Finding the biaxial strain in the (001) plane that gives YF3 (Pnma) a chosen mean nearest-neighbour distance

At which biaxial strain in the (001) plane does the mean nearest-neighbour distance of YF3 (Pnma) reach 2.301 Å, within 0.003 Å? PBE calculations in Quantum ESPRESSO 7.5 answer this. Only 0, +1.5, +3 and +4.5 % are available as settings for the runs.

The first run, at 0 %, gives 2.247 Å. The current result is too low. We use the fact that stretching a crystal usually moves its atoms apart and choose +3 % as the next setting. This run gives 2.291 Å. We continue in the same direction to +4.5 % and get 2.300 Å. That is close enough to the target 2.301 Å, and the search ends. It takes three runs in total.